At what strain along [110] under uniaxial stress does the volume per atom of GeSn3C2 (I-4m2) reach 20.446 Å³, to within 0.009 Å³? Calculations with PBE in VASP 6.6.1 answer the question. Any answer has to come from a short list, since runs are available at -0.75, 0, +0.75 and +1.5 % and nowhere in between.

A first calculation at 0 % comes out at 20.332 Å³.

At this point the value is too low. It is well established that stretching a crystal usually gives it more volume, so +1.5 % is the sensible next step. It gives 20.448 Å³. Close enough to the target of 20.446 Å³, that result ends the search.